Screening crystals of space group I4/m for a target elastic constant C11

The task is to find, among 14 crystals of space group I4/m, one whose elastic constant C11 is 251.3 GPa to within 20.0 GPa. Each candidate is calculated separately with PBEsol in the unnamed plane-wave code. The volume per atom of the candidates, from earlier calculations, is as follows.

| candidate | volume per atom (Å³) |
|---|---|
| ZrO2 | 14.19 |
| Sc5As4Se | 19.76 |
| Sc4InN5 | 11.43 |
| Sc4GaN5 | 10.86 |
| In2TeS4 | 25.36 |
| Ru4W | 13.85 |
| Y4ScAs5 | 22.98 |
| Au4W | 16.60 |
| Nb5CN4 | 10.63 |
| HfTi4N4 | 10.75 |
| Sr5TeSe4 | 31.01 |
| CrNi4 | 10.41 |
| BaPt4Si4 | 18.21 |
| CrPd4 | 14.29 |

The choice is guided by earlier results for crystals of space group I4/m, in which a larger volume per atom mostly comes with a lower elastic constant C11.

Our first choice is Nb5CN4, and its elastic constant C11 is 591.9 GPa. Too high. A larger volume per atom should help, so the next candidate is Y4ScAs5, with a volume per atom of 22.98 Å³. It gives 184.5 GPa. From a straight line through the two latest results, we expect the target near a volume per atom of 20.96 Å³. The nearest remaining candidate is Sc5As4Se, with 19.76 Å³, which gives 199.4 GPa. Since the value is too low, we choose BaPt4Si4, whose volume per atom is smaller, at 18.21 Å³. Its result is 189.5 GPa. For BaPt4Si4, the value went the wrong way, contrary to the rule of thumb. The volume per atom clearly does not decide everything, and we go on. To bring the value up, we pick a crystal whose volume per atom is smaller: Au4W, at 16.60 Å³. The result is 249.3 GPa. No further crystals need to be checked, since this one is within the tolerance of the target.